Question: which of 10 crystals that contain oxygen has a density of 7.16 g/cm³, within 0.10 g/cm³? The density is calculated for one candidate at a time, with TPSS in VASP.

Candidates with their known mean atomic mass:

| candidate | structure | mean atomic mass (u) |
|---|---|---|
| La2TiRuO6 | P4/mmm | 52.3 |
| MgGeO3 | Cmcm | 29.0 |
| BiSbO4 | Cmmm | 65.8 |
| ReO3 | ReO3 type | 58.6 |
| LaVO4 | I4_1/amd | 42.3 |
| RbNbO3 | P4mm | 45.3 |
| CaZn3O4 | I-42m | 37.5 |
| BiAsO4 | I-4 | 58.0 |
| HfZnO3 | R3c | 58.4 |
| KNbO3 | P4mm | 36.0 |

Guide for the choice: in earlier results for crystals that contain oxygen, mean atomic mass and density mostly rise together. The first calculation, for BiAsO4, gives 3.82 g/cm³. To bring the value up, BiSbO4 is chosen (mean atomic mass 65.8 u, higher). Result: 7.52 g/cm³. To bring the value down, ReO3 is chosen (mean atomic mass 58.6 u, lower). Result: 7.13 g/cm³. Match found. The search ends with this crystal.